Using MACE-MPA-0 in MACE, we determine the biaxial strain in the (0001) plane at which CsRbMg2Cl6 (P-6m2) attains a mean nearest-neighbour distance of 2.727 Å, to within 0.002 Å. We compute this quantity only at -3, -2, -1 and 0 %.

We start at 0 % and obtain 2.751 Å. Because stretching a crystal usually moves its atoms apart and the present value is too high, we choose -1 % as the next setting. It gives 2.742 Å. Drawing a straight line through the two latest results places the target at about -2.7 %. At the nearest setting, -3 %, we find 2.723 Å. We place the next run at -2 %, between -3 % and -1 %, whose results bracket the target, and obtain 2.732 Å. The search ends without a match. Setting -3 % gives the closest result, 2.723 Å, while the target of 2.727 Å falls between the values for -3 % and -2 %. Interpolating linearly, we estimate that the target corresponds to about -2.6 %.